## Search for a target Debye temperature among crystals that contain magnesium

Calculations with LDA in GPAW, made for one candidate at a time, are used to identify which of 12 crystals that contain magnesium has a Debye temperature of 168 K, within 9 K. Known values of the mean atomic mass for all candidates appear in the table below.

| candidate | structure | mean atomic mass (u) |
|---|---|---|
| MgZn2Se3 | Imm2 | 65.3 |
| Mg4AuRh3 | Im-3m | 75.4 |
| Mg3TeS2 | P3m1 | 44.1 |
| Mg2Ge | antifluorite | 40.4 |
| Mg2SnS3 | P-3m1 | 43.9 |
| CaMgSe2 | P4/mmm | 55.6 |
| MgZn2CdO4 | Pmm2 | 41.4 |
| Na4Mg3ZnAs4 | I-42m | 44.2 |
| MgNiP | half-Heusler | 38.0 |
| CsRbMgSe2 | P-4m2 | 80.1 |
| Mg2SiGeO6 | R3 | 24.5 |
| MgHgS2 | P-4m2 | 72.3 |

Among crystals that contain magnesium, a higher mean atomic mass has mostly gone with a lower Debye temperature in earlier results. The choice of candidate follows this.

1. Calculation begins with Na4Mg3ZnAs4, which gives 310 K.
2. Since the result exceeds the target, the next candidate is CaMgSe2, with a higher mean atomic mass of 55.6 u. Its result is 364 K.
3. With CaMgSe2, the value moves away from the target despite the rule of thumb, so the mean atomic mass cannot be all that counts. The search proceeds. Since the result exceeds the target, the next candidate is Mg4AuRh3, with a higher mean atomic mass of 75.4 u. Its result is 363 K.
4. Because the last result is too high, CsRbMgSe2 is chosen next for its higher mean atomic mass, 80.1 u. It yields 171 K.

In total four runs were needed to find the crystal that was looked for.